This section seeks the share of S replaced by Se at which ZrS2 (P2_1/c) attains a formation energy of -1.580 eV/atom, to within 0.020 eV/atom, using r2SCAN+D3(BJ) as implemented in the unnamed code. Calculations are available only at 0, 37.5, 62.5, 75 and 100 %, so the answer can be given only in terms of these settings.

The search begins at 62.5 %, where the calculation yields -1.611 eV/atom. With the value too low and only one point available, it is unclear which way the setting should move, so a further run is made at 37.5 %, where the result is -1.701 eV/atom. A straight line through the last two runs reaches the target at about 71 %. The nearest available setting is 75 %, which gives -1.569 eV/atom. This lies within the tolerance of the target, and the search therefore ends here.